The task is to find, among 9 crystals that contain silicon, one whose minimum direct gap is 0.69 eV to within 0.10 eV. Each candidate is calculated in turn with PBE in GPAW 26.7.0. For each candidate, the mean nearest-neighbour distance is known from previous calculations. We list these values first.

```
candidate	mean nearest-neighbour distance (Å)
Sr3SiSe (P3m1)	3.12
Si3Ge (Pm)	2.38
Si3Ge3N8 (Imm2)	1.87
NiSi3P4 (I-42m)	2.21
HfSi2N4 (I-42d)	1.80
HfTiSi8C10 (Cm)	1.91
Si7Ge3 (R3m)	2.39
Mg2ZrSiO6 (R3)	1.90
Si2Sn2SO7 (Cm)	1.75
```

For crystals that contain silicon, earlier results give a useful rule: the mean nearest-neighbour distance and the minimum direct gap mostly move in opposite directions, so a larger mean nearest-neighbour distance points to a smaller minimum direct gap. We let this guide the search.

For Si2Sn2SO7, our first candidate, the calculation gives 0.84 eV. The result is above the target, so the next candidate should have a larger mean nearest-neighbour distance. We take HfSi2N4, whose mean nearest-neighbour distance is 1.80 Å, and get 3.26 eV. This is a reminder that mean nearest-neighbour distance is only a guide. The result for HfSi2N4 went the wrong way, and the search goes on. Since we are above the target, we move to a larger mean nearest-neighbour distance. The candidate is Si7Ge3 (2.39 Å), and it gives 0.85 eV. To bring the result down, we pick a crystal with a larger mean nearest-neighbour distance, namely Sr3SiSe at 3.12 Å. The calculation gives 0.66 eV. At 0.66 eV, Sr3SiSe meets the target of 0.69 eV, and the search ends after four runs.